The question here is at which biaxial strain in the (0001) plane the minimum direct gap of GaBP2 (R3m) reaches 1.238 eV, within 0.020 eV. It is answered with PBE calculations in VASP. For this question the available runs cover -2, -1, 0, +1 and +2 % only.

At 0 %, the starting point, the calculation yields 1.157 eV. This is too low, and since a single run does not show which way to go, a second one is made at +2 %, giving 0.988 eV.

A linear estimate from the last two results puts the target near -1.0 %, so the next run is at -1 %, the closest setting available, and gives 1.240 eV. The value is close enough to the target of 1.238 eV, which ends the search after three runs.